Among 10 crystals of space group P3m1, one with an effective hole mass of 0.987 mₑ (tolerance 0.030 mₑ) is sought. Each candidate is calculated separately, PBEsol in VASP. Earlier calculations give the band gap of each candidate:

```json
[
  {"candidate": "Mg2Cd2SeS3", "band gap (eV)": 1.7},
  {"candidate": "MgZn2HgS4", "band gap (eV)": 1.0},
  {"candidate": "Zn3Pb3SeS5", "band gap (eV)": 0.5},
  {"candidate": "Ba2Sr3Ta2Nb2O15", "band gap (eV)": 3.1},
  {"candidate": "Al4In2As3P3", "band gap (eV)": 0.9},
  {"candidate": "YAl4InN6", "band gap (eV)": 1.5},
  {"candidate": "MgZn6HgS8", "band gap (eV)": 1.1},
  {"candidate": "Mg4Cd4Te7Se", "band gap (eV)": 1.1},
  {"candidate": "SiGe2C3", "band gap (eV)": 0.5},
  {"candidate": "KLaMgH6", "band gap (eV)": 2.7}
]
```

Among crystals of space group P3m1, a larger band gap has mostly gone with a larger effective hole mass in earlier results. The search uses this to pick candidates.

The first candidate is YAl4InN6. Its effective hole mass comes out as 0.780 mₑ. The result is too low. Moving to a larger band gap, Mg2Cd2SeS3 at 1.7 eV gives 0.469 mₑ. The rule of thumb fails for Mg2Cd2SeS3: its result moved away from the target. So band gap is not the only factor. The search goes on. To bring the value up, Ba2Sr3Ta2Nb2O15 is chosen for its larger band gap (3.1 eV). Result: 1.432 mₑ. Drawing a straight line through the last two results gives about 2.5 eV for the band gap. Of those left, KLaMgH6 (2.7 eV) is nearest: 0.985 mₑ. This crystal meets the target within the tolerance. The search stops here.